Tuning the volume per atom of GaP (zinc blende) by means of the share of P replaced by As

For GaP (zinc blende), we look for the share of P replaced by As giving a volume per atom of 22.8 Å³, accepting results within 0.1 Å³. The calculations use PET-MAD-S 1.6 in UPET. No intermediate settings are available, as runs are limited to 0, 25, 50, 75 and 100 %.

A first calculation at 0 % returns 20.2 Å³. With the first run at the limit of the range giving too low a value, the remaining settings all lie on one side of it. Of these, 25 % is taken next. The result is 20.9 Å³. A linear estimate from the last two results puts the target at roughly 93 %, so the next run is at 100 %. It gives 22.8 Å³. With this value inside the tolerance, the workflow finishes.